Search over pressure for Li2FeOsN6 (R-3). Target density: 6.5 g/cm³ ± 0.1 g/cm³. Method PBE, program Quantum ESPRESSO 7.5. We can compute at 0, 4, 8 and 16 GPa, and at no setting in between.

Starting at 0 GPa: 5.9 g/cm³. As pressure raises the density, a value that is too low calls for a step toward 4 GPa. That run gives 6.1 g/cm³. Moving further in the same direction, to 16 GPa: 6.6 g/cm³. The target is met within tolerance after three runs. No further runs. For exactly 6.5 g/cm³, interpolation gives about 13.60 GPa.